Locating the biaxial strain in the (0001) plane at which BaSrO2 (R-3m) attains a given density

Calculations with PBE in VASP 6.6.1 are used to locate the biaxial strain in the (0001) plane at which the density of BaSrO2 (R-3m) reaches 5.617 g/cm³ to within 0.020 g/cm³. Runs are limited to -4.5, -3, -1.5 and 0 %, and no intermediate settings are available.

A first calculation is made at −4.5 % and gives 5.730 g/cm³. So far the value is too high. It is known that stretching a crystal usually lowers its density. The search therefore moves to −1.5 %, which gives 5.493 g/cm³.

A linear estimate from the last two results places the target near −3.1 %. We therefore run at −3 %, the closest available setting, and obtain 5.608 g/cm³. The deviation from the target is now within the tolerance. In all, three runs were made.